A series of PBE calculations with VASP was used to identify the biaxial strain in the (001) plane at which the mean nearest-neighbour distance of Sc4InN5 (C2/m) comes to 2.2190 Å, within 0.0008 Å. Calculations are available only at the following settings: -1.6, -0.8, 0, +0.8 and +1.6 %.

The first run, at 0 %, gives 2.2334 Å. Because stretching a crystal usually moves its atoms apart, a value that is too high indicates on which side the target lies. The next run was therefore made at −1.6 % and yielded 2.2195 Å. This agrees with the target of 2.2190 Å within the tolerance, and the search ends after two runs.